Here's the question: at which pressure does the volume per atom of AlB3N4 (C2/m) reach 9.781 Å³, to within 0.060 Å³? We answer it with r2SCAN+D3(BJ) calculations in VASP 6.6.1. The runs available to us cover 0, 2, 4 and 6 GPa, and nothing in between.

Starting with 4 GPa, the result is 8.875 Å³.

Here is the reasoning. The value is too low, and pressure lowers the volume per atom. Following that, we pick 0 GPa and get 9.788 Å³.

Close enough to 9.781 Å³, and the search ends after two runs.